# Finding the pressure that gives ScTaO4 (P-4m2) a target density

We want to find the pressure that brings the density of ScTaO4 (P-4m2) to 7.875 g/cm³, give or take 0.010 g/cm³, using PBEsol in Quantum ESPRESSO. Runs can be done at 0, 1.5, 3 and 4.5 GPa, but not at any setting in between or beyond.

The search begins at 1.5 GPa, with a result of 7.789 g/cm³. So far the value is too low. Since pressure raises the density, the next setting to try is 4.5 GPa, which gives 7.902 g/cm³.

The runs at 1.5 GPa and 4.5 GPa fall on either side of the target. A run at 3 GPa, in between, gives 7.846 g/cm³. The target of 7.875 g/cm³ sits between the results of two neighbouring settings, 3 GPa and 4.5 GPa, but neither result is close enough. 4.5 GPa is the nearer of the two, with 7.902 g/cm³. Joining the two results with a straight line gives an estimate of about 3.8 GPa.